In this exercise we look for the pressure at which MgSc2GeO6 (P2_1/c) has a lattice parameter a of 5.010 Å, within 0.008 Å. The calculations are done with MACE-MPA-0 in MACE. We are restricted to the settings 0, 5, 10 and 15 GPa, and no other runs can be performed.

At 0 GPa, the starting point, the result is 5.066 Å.
At this stage the value is too high. It is known that pressure usually shortens the lattice parameters, and so the setting 5 GPa should bring the value closer to the target. The run gives 5.026 Å.
That moved towards the target without reaching it, so the next run goes on to 15 GPa and yields 4.950 Å.
With the target bracketed by the runs at 5 GPa and 15 GPa, we take 10 GPa as the next setting and find 4.987 Å.
The settings 5 GPa and 10 GPa are neighbours among those available, and the target of 5.010 Å lies between their results, yet neither result falls within the tolerance. The closer of the two is 5 GPa, with 5.026 Å. A straight line drawn between the two results would reach the target at about 7.1 GPa.

The following table brings the runs together in the order in which they were made, so the steps of the exercise can be followed at a glance.

```
pressure (GPa)	a (Å)
0	5.066
5	5.026
15	4.950
10	4.987
```